# Finding the biaxial strain in the (100) plane that gives ZrTi2Pb3O9 (Pmm2) the wanted in-plane stress

Goal: find the biaxial strain in the (100) plane at which ZrTi2Pb3O9 (Pmm2) has an in-plane stress of -4.1 GPa, give or take 0.3 GPa. Method: PET-MAD-S 1.6 in UPET 0.3.1. The settings we could run are -2, -1, +1 and +2 %. Nothing in between was computed.

Starting point +1 %, result 1.5 GPa.

The value so far is too high. Since more stretching needs more tensile stress, the next run goes to -2 %, which gives -4.1 GPa.

This one is inside the tolerance, and the search ends with two runs.